Calculations with PET-OMat-S in UPET are used to find the share of Cu replaced by Ag at which the density of Cu3Rh (Cmmm) matches 10.00 g/cm³, with a tolerance of 0.04 g/cm³. Runs were possible at 0, 33.3, 66.7 and 100 % only, and the discussion below is confined to these settings.

Beginning at 66.7 %, the first run returns 10.32 g/cm³. This value is above the target, and a single run does not reveal in which direction the setting should change. A second calculation is therefore made at 0 %, giving 9.73 g/cm³.

From the last two runs, a linear estimate gives about 31 %. Of the available settings, 33.3 % lies closest, and it yields 10.01 g/cm³. As this value is within the tolerance of the target, the search is concluded, having required three runs in total.